## Biaxial strain in the (001) plane needed for a chosen band gap in Si5GeN8 (Pm)

Question: at which biaxial strain in the (001) plane does the band gap of Si5GeN8 (Pm) reach 4.41 eV, within 0.03 eV? We answer this with SCAN calculations in VASP. The geometries come from an earlier relaxation with PBEsol. The list of possible settings is fixed: -1.5, 0, +1.5 and +3 %. Runs at other settings are not possible.

The search begins at 0 %, with a result of 4.62 eV. The result lies above the target. A second run at −1.5 % should show the direction. It gives 4.75 eV.

From a linear estimate, the target lies at about +2.4 %. We pick +3 %, the nearest available setting, and get 4.09 eV. Drawing a straight line through the last two results gives about +0.8 %. The next run is at +1.5 %, the nearest option. The result is 4.39 eV. This matches 4.41 eV within the tolerance. No further runs are needed.